Target: density of states near the Fermi level of W (bcc) equal to 0.746 states/eV per atom, tolerance 0.010 states/eV per atom. Variable: thickness of a film with (110) faces. Method: PBEsol. Program: GPAW 26.7.0. Runs are available only at the following settings: 4.5, 6.7, 8.9 and 11.2 Å.

At 11.2 Å, the calculated value is 0.705 states/eV per atom. The initial run, at the outermost available setting, gave a value that is too low. One side of the range is left. 8.9 Å is tried next and yields 0.745 states/eV per atom. The search is terminated: the tolerance is satisfied after two runs.